## Strain along [0001] under uniaxial stress and the density of InAgAu2Sn (P3m1)

This search looked for the strain along [0001] under uniaxial stress that brought the density of InAgAu2Sn (P3m1) to 10.711 g/cm³, within 0.005 g/cm³, using PBE calculations in VASP. Only 0, +1.5, +3 and +4.5 % were available as settings for the runs.

At 0 %, the first result was 10.789 g/cm³. At this point the result was too high. It is known that stretching a crystal usually lowers its density, so the search moved to +1.5 %. This gave 10.749 g/cm³. A straight line through the last two runs reached the target at about +2.9 %. The nearest available setting was +3 %, which gave 10.713 g/cm³. Since this lay within the tolerance, the search was complete.